Search over share of Ta replaced by Hf for a target lattice parameter a of Ta3Si2Ge4 (C222)

Target: a lattice parameter a of 5.043 Å (tolerance 0.008 Å) for Ta3Si2Ge4 (C222), to be reached by adjusting the share of Ta replaced by Hf. Method PET-OMat-S, code UPET. Calculations are limited to 0, 33.3, 66.7 and 100 %.

At 100 %, the result is 5.113 Å.

The value from the first run, taken at a range limit, exceeds the target. The search continues on the one open side with 66.7 %, which gives 5.042 Å.

This is within the tolerance, and the search ends after two runs.